# Finding the biaxial strain in the (001) plane that gives MnGa2Se4 (I-42m) a chosen mean nearest-neighbour distance

Task: find the biaxial strain in the (001) plane that gives MnGa2Se4 (I-42m) a mean nearest-neighbour distance of 2.458 Å, within 0.001 Å. The answer comes from SevenNet-0 calculations done in SevenNet. The available settings are -2.4, -1.6, -0.8 and 0 %, and no others can be run.

The first run, at 0 %, gives 2.472 Å. The current result is too high, and stretching a crystal usually moves its atoms apart. The search therefore continues with -0.8 %, which gives 2.467 Å. A straight line through the last two runs reaches the target at about -2.24 %. The nearest available setting is -2.4 %, which gives 2.458 Å. That meets the target within the tolerance, so the search finishes with three runs.